The aim is to find which of 10 films that contain niobium has a density of states near the Fermi level of 0.998 states/eV per atom, to within 0.020 states/eV per atom. The density of states near the Fermi level is calculated for one candidate at a time with r2SCAN in the unnamed plane-wave code. Earlier calculations give the following values of mean nearest-neighbour distance for the candidates.

| candidate | crystal structure | film | mean nearest-neighbour distance (Å) |
|---|---|---|---|
| ScNbSi2(010) | Pmc2_1 | 5.2 Å | 2.522 |
| Zr3NbC2N2(11-20) | R-3m | 6.4 Å | 2.143 |
| HfTiNbN3(010) | Imm2 | 4.4 Å | 2.145 |
| NbWO4(010) | Cmmm | 14.1 Å | 1.960 |
| Ta2NbC3(001) | Immm | 9.4 Å | 2.162 |
| TiNbC2(110) | P4/mmm | 8.8 Å | 2.129 |
| TiNbSi4(010) | Amm2 | 3.5 Å | 2.432 |
| TaNbAsP(100) | Imm2 | 10.1 Å | 2.499 |
| HfTa2NbC4(010) | C2/m | 7.9 Å | 2.151 |
| NbCd3(111) | Cu3Au type | 4.9 Å | 2.830 |

In earlier work on films that contain niobium, those with a larger mean nearest-neighbour distance were mostly found to have a higher density of states near the Fermi level. Candidates are picked with this in mind.

First to be calculated is NbWO4(010), with a density of states near the Fermi level of 0.434 states/eV per atom. With the value below the target, a candidate with a larger mean nearest-neighbour distance is needed, and ScNbSi2(010) (2.522 Å) gives 0.819 states/eV per atom. Drawing a straight line through the two latest results gives a mean nearest-neighbour distance of about 2.783 Å. NbCd3(111), with 2.830 Å, is the nearest of those remaining and gives 0.998 states/eV per atom. This is the crystal that was sought, and the search ends here.